For TiC (rock salt), the aim is a pressure of 11.5 GPa, within 1.0 GPa, and the uniaxial strain along y needed for it is sought through calculations with r2SCAN in the unnamed code. Runs could be performed at -5.97, -3.76, -0.51 and +1.39 % and at no other settings.

To begin with, a run at -5.97 % gives 20.3 GPa. Here the value was too high, and stretching a crystal lowers the pressure in it. The next setting chosen on that basis was -3.76 %, giving 11.6 GPa. Since this is within the tolerance of the target value, the search was complete after two runs.